**Pressure needed for a given volume per atom in AgInTe2 (I-42d)**

Which pressure gives AgInTe2 (I-42d) a volume per atom of 31.969 Å³, within 0.070 Å³? Runs with PBEsol in the unnamed code settle it. The search is limited to 0, 0.5, 1, 1.5 and 2 GPa, as runs at other settings are not possible.

A run at 1 GPa yields 32.306 Å³.
The current value is too high. It is known that pressure lowers the volume per atom. This points to 2 GPa, and the run there gives 31.691 Å³.
The last two results, joined by a straight line, hit the target at about 1.55 GPa. A run at 1.5 GPa, the nearest setting, gives 31.990 Å³.
This is within the tolerance of the target, so the search ends.